For WMoTe3Se (P3m1), the biaxial strain in the (0001) plane giving a minimum direct gap of 0.77 eV, to within 0.01 eV, was sought through a series of calculations with rSCAN in VASP. The geometries used here came from an earlier relaxation with rev-vdW-DF2. The available settings were limited to -1, -0.5, 0, +0.5 and +1 %, and no runs were made at other values.

Starting at 0 %, the calculation returned 0.72 eV. The value lay below the target. Since a single run gave no direction, a second was made at -1 %, giving 0.82 eV.

From the last two runs, a linear estimate placed the target at roughly -0.50 %. The nearest setting available was -0.5 %, which gave 0.77 eV. This was within the tolerance, and the search ended.

A record of all runs, kept in the order in which they were made, follows.

| strain (%) | minimum direct gap (eV) |
|---|---|
| 0 | 0.72 |
| -1 | 0.82 |
| -0.5 | 0.77 |